For W2MoSi6 (C222), the biaxial strain in the (100) plane is sought at which the minimum optical phonon frequency comes to 142.33 cm⁻¹ (within 0.90 cm⁻¹). Calculations with PBEsol in VASP 6.6.1 were used for this. Runs can only be performed at the following settings: -1.2, 0, +1.2 and +2.4 %.

The initial run was done at 0 % and yields 156.04 cm⁻¹. Too high a value is obtained. To find the direction, a further run was made at -1.2 %, with a result of 159.01 cm⁻¹. The change was in the wrong direction, so the next run was made on the other side, at +2.4 %. This gives 141.94 cm⁻¹. That lies within the tolerance, and no further runs were needed. Interpolating between the runs, a value of exactly 142.33 cm⁻¹ is estimated at about +2.33 %.